### Finding the pressure that gives Sr2MoO4 (I4/mmm) a target volume per atom

I wanted to find the pressure at which the volume per atom of Sr2MoO4 (I4/mmm) reaches 13.453 Å³, within 0.020 Å³, using PBEsol calculations in VASP. Only the settings 0, 2, 4 and 6 GPa are open to me for calculations.

Starting point: 0 GPa, result 13.806 Å³. The value so far is too high. Since pressure lowers the volume per atom, I moved to 2 GPa, which gave 13.628 Å³. The linear estimate from the two latest runs is 4.0 GPa. Taking the nearest setting, 4 GPa, I obtained 13.461 Å³. The result lies within the tolerance of the target, so no further runs are needed.